The target is a mean nearest-neighbour distance of 2.6671 Å for Al2In3Sb3As2 (Imm2), with a tolerance of 0.0010 Å. The biaxial strain in the (001) plane is varied, and each setting is calculated with PBE in VASP. Only the values -2.25, -1.5, -0.75 and 0 % can be sampled in the calculations.

A first run at 0 % yields 2.6806 Å. The value is too high at this point. We moved to -0.75 %, since stretching a crystal usually moves its atoms apart. The new value is 2.6737 Å. A linear estimate from the last two runs puts the target near -1.47 %. The closest setting is -1.5 %. It gives 2.6669 Å. This meets the target of 2.6671 Å within the tolerance. The search ends.

The runs are collected in the table that follows, in the order they were carried out.

```
strain (%)  mean nearest-neighbour distance (Å)
0                                        2.6806
-0.75                                    2.6737
-1.5                                     2.6669
```